### Searching among crystals of three elements for a given longitudinal speed of sound

Among 11 crystals of three elements, the search is for a crystal with a longitudinal speed of sound of 4.6 km/s, within 0.2 km/s, and the candidates are taken one by one and calculated with MACE-MPA-0 using MACE 0.3.16. The table below gives the mean nearest-neighbour distance of the candidates, taken from earlier calculations.

| candidate | mean nearest-neighbour distance (Å) |
|---|---|
| GaInS3 (R-3) | 2.4642 |
| ZrHfZn (I4mm) | 2.9094 |
| HfVO4 (P2_1/c) | 1.9667 |
| CeNO4 (Cmcm) | 1.5646 |
| LaSc3O6 (R3) | 2.1104 |
| ZrGe3O8 (Cmmm) | 1.9337 |
| BPS4 (I-4) | 1.9594 |
| Ga5Sb3N2 (C2) | 2.2107 |
| Cr2AlGe (P6_3/mmc) | 2.5853 |
| TiVO4 (P2_12_12_1) | 1.8570 |
| NaSrGa6 (P4/mmm) | 3.0246 |

Earlier results for crystals of three elements show that those with a larger mean nearest-neighbour distance mostly have a lower longitudinal speed of sound, and this trend guides the choice of candidates. The search begins with ZrHfZn, whose longitudinal speed of sound comes out as 4.2 km/s. Because the value is below the target, Cr2AlGe is tried next, since its mean nearest-neighbour distance of 2.5853 Å is smaller. It returns 4.5 km/s. This is accordingly the crystal that the search set out to find.